## Searching crystals of space group Cmmm that contain molybdenum for a chosen maximum zone-centre phonon frequency without LO shift

The target is a maximum zone-centre phonon frequency without LO shift of 256.2 cm⁻¹, within 5.0 cm⁻¹. The candidates are 8 crystals of space group Cmmm that contain molybdenum. One candidate at a time is calculated with PBEsol in VASP 6.6.1. Earlier calculations provide the volume per atom for all candidates. The table gives them.

| candidate | volume per atom (Å³) |
|---|---|
| NbW2MoSi8 | 13.6 |
| TiMo | 15.4 |
| TiNbMo2 | 15.8 |
| AlMo | 14.9 |
| Ti2TaMo3 | 15.7 |
| NbMo3 | 15.8 |
| VMo | 14.1 |
| AgMo3 | 15.6 |

The choice of candidate follows a rule for crystals of space group Cmmm that contain molybdenum. In earlier results, a larger volume per atom mostly came with a lower maximum zone-centre phonon frequency without LO shift.

For AlMo, the first candidate, the maximum zone-centre phonon frequency without LO shift is 364.4 cm⁻¹.

The target is lower. Hence TiNbMo2 is tried, whose volume per atom is larger at 15.8 Å³. Its value is 248.9 cm⁻¹.

The linear estimate from the last two results is a volume per atom of roughly 15.7 Å³. Ti2TaMo3, with 15.7 Å³, is the closest of those left, and its result is 244.6 cm⁻¹.

The step to Ti2TaMo3 went the wrong way. The rule of thumb does not always hold. The volume per atom is one factor among others. A result that is too low calls for a smaller volume per atom. The candidate AgMo3 has 15.6 Å³. It yields 254.7 cm⁻¹.

The crystal matches the target within the tolerance. No further candidates are needed.